Choosing the share of W replaced by Ta for WSiGe (Cm) to reach a set volume per atom

This search looks for the share of W replaced by Ta that brings the volume per atom of WSiGe (Cm) to 14.481 Å³, with a tolerance of 0.050 Å³, using r2SCAN calculations run in the unnamed code. The calculations are restricted to the following settings: 0, 25, 50, 75 and 100 %.

At 75 %, the starting point, the result is 15.001 Å³. The value is above the target. Since one run alone does not indicate the direction, we try 100 %, which gives 15.292 Å³. A straight line through the last two runs reaches the target at about 30 %. The nearest available setting is 25 %, which gives 14.475 Å³. The result is close enough to the target of 14.481 Å³, and the search stops after three runs.

The table below lists all runs described above, in the order in which they were made.

```
share replaced (%)  volume per atom (Å³)
75                                15.001
100                               15.292
25                                14.475
```